This search goes through 10 films that contain magnesium, calculating the ionisation energy of each in turn with PBE in CP2K, until one reaches 5.06 eV within 0.07 eV. Before the calculations, each structure was relaxed with LDA. Each candidate's band gap, known from earlier calculations, is shown in the table.

```
candidate,crystal structure,film,band gap (eV)
MgSiO3(10-11),R-3,15.6 Å,3.511
MgZnO2(010),Cm,6.5 Å,2.174
MgCd3O4(110),–,"14 Å, Mg at the surface",0.466
MgSnSeS(11-20),R3m,5.9 Å,1.712
MgGeO3(11-20),R-3,7.4 Å,2.769
Mg2SeS(11-20),R3m,18.2 Å,2.844
MgTi2O5(001),Cmcm,9.9 Å,2.291
MgSnTeS(11-20),R3m,6.1 Å,1.430
Mg4SiGe(101),P4/mmm,10.9 Å,0.446
MgZn2O3(11-20),P3m1,8.0 Å,1.758
```

Among films that contain magnesium, earlier results show that a larger band gap mostly goes with a higher ionisation energy, and the choice follows this. Starting with Mg2SeS(11-20) gives 6.42 eV. Above target, so the search moves to a smaller band gap: MgSnTeS(11-20) at 1.430 eV gives 4.78 eV. From the last two results, a straight line points to a band gap near 1.671 eV. Running MgSnSeS(11-20), at 1.712 eV, gives 5.00 eV. The search ends here, after three runs: this crystal meets the target, 5.06 eV.